Search among films that contain tellurium for a chosen electron affinity

This entry searches 8 films that contain tellurium for an electron affinity of 4.2 eV, within 0.1 eV. Each candidate is calculated in turn with PBE+D3(BJ) in Quantum ESPRESSO 7.5. Structures were relaxed beforehand with PBEsol.

For each candidate, the band gap is known from earlier calculations. The values follow.

| candidate | crystal structure | film | band gap (eV) |
|---|---|---|---|
| ZnCdHgTe3(11-20) | P3m1 | 9.0 Å | 1.20 |
| CdTe(110) | zinc blende | 11.4 Å | 1.36 |
| Li2Ga2TeS3(11-20) | – | 8 Å, Te at the surface | 1.73 |
| AlCuTe2(110) | I-42d | 8.5 Å | 0.84 |
| CdHg4Te4Se(11-20) | R3m | 9.1 Å | 0.73 |
| InAgTeS(11-20) | R3m | 4.0 Å | 2.53 |
| MgTe(11-20) | wurtzite | 20.5 Å | 2.61 |
| HgTe(10-10) | wurtzite | 16.0 Å | 0.20 |

For films that contain tellurium, the electron affinity mostly falls as the band gap rises. Earlier results show this. The choice of the next candidate follows it. The first run is for ZnCdHgTe3(11-20). Its electron affinity is 3.9 eV. Below the target. The search turns to CdHg4Te4Se(11-20), whose band gap is 0.73 eV, a smaller value. Its result is 4.2 eV. This crystal is the one sought. The search ends.